### Search over biaxial strain in the (010) plane for a target minimum direct gap of Li5BrCl4 (Immm)

Task: find the biaxial strain in the (010) plane at which Li5BrCl4 (Immm) has a minimum direct gap of 9.246 eV (tolerance 0.005 eV). Calculations are run with GLLB-SC in GPAW 26.7.0. Relaxation of the structures had been done with PBEsol in advance. Calculations can be carried out at -1.2, 0, +1.2 and +2.4 % and at no other settings.

Run 1, at 0 %: 9.279 eV. This is too high. The direction is not known from one run, so a second run is made at -1.2 %. It gives 9.308 eV. By a straight line through the two latest results, the target lies at about +1.4 %. The run at +1.2 %, nearest to it, gives 9.244 eV. The result lies within the tolerance of the target, so the search was ended after three runs.